### Selecting from antimony-doped crystals by maximum gap near the Fermi level

Among 10 antimony-doped crystals, we want one with a maximum gap near the Fermi level of 0.515 eV, give or take 0.050 eV. The calculations use r2SCAN in VASP 6.6.1 and treat one candidate per run. Earlier calculations give the distance to the site's neighbours of each candidate, listed in the table below.

| candidate | crystal structure | defect | mean distance to neighbours (Å) |
|---|---|---|---|
| Be2SiGeP4 | I-4 | Sb-doped, cell of 32 atoms | 2.436 |
| Mg2TeSe | Pmn2_1 | Sb-doped, cell of 32 atoms | 2.807 |
| Pb4SeS3 | Pmmm | Sb-doped, cell of 32 atoms | 3.083 |
| ZnCd5Se3S3 | P3m1 | Sb-doped, cell of 36 atoms | 2.744 |
| Cs2AgBiBr6 | Fm-3m | Sb-doped, cell of 40 atoms | 2.807 |
| SnC7 | P-43m | Sb-doped, cell of 32 atoms | 1.941 |
| CdTe | zinc blende | Sb-doped, cell of 32 atoms | 3.048 |
| Cd2TeSe | R3m | Sb-doped, cell of 28 atoms | 2.820 |
| MgSiN2 | I-42d | Sb-doped, cell of 40 atoms | 2.337 |
| Ba2HfPbO6 | Fm-3m | Sb-doped, cell of 40 atoms | 2.029 |

To choose the next candidate, the workflow relies on earlier results for antimony-doped crystals: in these, a larger distance to the site's neighbours mostly comes with a smaller maximum gap near the Fermi level.

Our first calculation, for Sb-doped Cs2AgBiBr6, gives a maximum gap near the Fermi level of 1.327 eV. Since the value is too high, we pick Sb-doped CdTe, whose distance to the site's neighbours is larger at 3.048 Å. The calculation gives 1.052 eV. The target lies below this result, so the search continues with Sb-doped Pb4SeS3, which has a larger distance to the site's neighbours of 3.083 Å. It yields 0.230 eV. The search ends here without a match. Judging from the results so far and the rule that guided the search, the crystal we want should have a distance to the site's neighbours between 3.048 Å and 3.083 Å, but none of the untried candidates falls in that range. The closest result was that of Sb-doped Pb4SeS3, at 0.230 eV.